Finding a target minimum direct gap among crystals of four elements

We search 11 crystals of four elements for a minimum direct gap of 0.6 eV, within 0.1 eV, running PBE+D2 in Quantum ESPRESSO 7.5 on a single candidate at each step. The crystal structures come from a prior relaxation with PBE+D3(BJ).

The mean atomic mass of each candidate is already known and appears in the table below.

```
candidate    structure  mean atomic mass (u)
In8Te3Se3S2       P3m1                   100
Sb2TeSeS           R3m                    96
ScVAs2Cl2           Pm                    53
AlCuCl2F2         P4mm                    33
AlCuBr2Cl2          Cm                    54
NbIBrO              C2                    79
MoGeN2F4          Amm2                    34
Ti2BrN2Cl         Pmm2                    40
AlBPN            P-6m2                    21
ZrTiI2N2          Pmm2                    70
CuHClF             R3m                    30
```

For crystals of four elements, earlier results indicate that the mean atomic mass and the minimum direct gap mostly move in opposite directions. The search therefore picks candidates by their mean atomic mass.

We start with MoGeN2F4, which gives 2.7 eV. Too high, so we turn to Sb2TeSeS, whose mean atomic mass of 96 u is higher. It gives 0.6 eV. This crystal is the one the search looks for, so the search ends here.